The target is a longitudinal speed of sound of 9.426 km/s, with a tolerance of 0.100 km/s, and the candidates are 11 crystals that contain titanium. Their longitudinal speed of sound is calculated individually with SevenNet-l3i5 in SevenNet 0.13.0.

The volume per atom of each candidate is known from earlier calculations and is listed in the following table.

```json
[
  {"candidate": "Hf3TiN4", "structure": "Pm-3m", "volume per atom (Å³)": 11.2},
  {"candidate": "TiMoC", "structure": "P3m1", "volume per atom (Å³)": 12.7},
  {"candidate": "HfTi3N4", "structure": "Pm-3m", "volume per atom (Å³)": 10.2},
  {"candidate": "TiMoC", "structure": "R3m", "volume per atom (Å³)": 12.7},
  {"candidate": "Ti4NbN5", "structure": "C2/m", "volume per atom (Å³)": 9.9},
  {"candidate": "Sr2Ti2O5", "structure": "P4/mmm", "volume per atom (Å³)": 13.4},
  {"candidate": "TiTaNbC3", "structure": "Imm2", "volume per atom (Å³)": 11.0},
  {"candidate": "Ti3V3Si2C4", "structure": "P3m1", "volume per atom (Å³)": 11.3},
  {"candidate": "Ti3VCN3", "structure": "P4mm", "volume per atom (Å³)": 9.6},
  {"candidate": "Ba2ZrTiO6", "structure": "P4/mmm", "volume per atom (Å³)": 14.3},
  {"candidate": "TiV3Co2Pd2Si4", "structure": "Pm", "volume per atom (Å³)": 13.3}
]
```

For crystals that contain titanium, previous calculations indicate that the longitudinal speed of sound is mostly lower where the volume per atom is larger. The candidates are selected on this basis.

For Ti4NbN5, the first candidate, the calculation gives 9.013 km/s. Too low a result calls for a smaller volume per atom. The candidate Ti3VCN3, at 9.6 Å³, gives 9.366 km/s. The crystal thus meets the target of 9.426 km/s, and no further candidate is examined.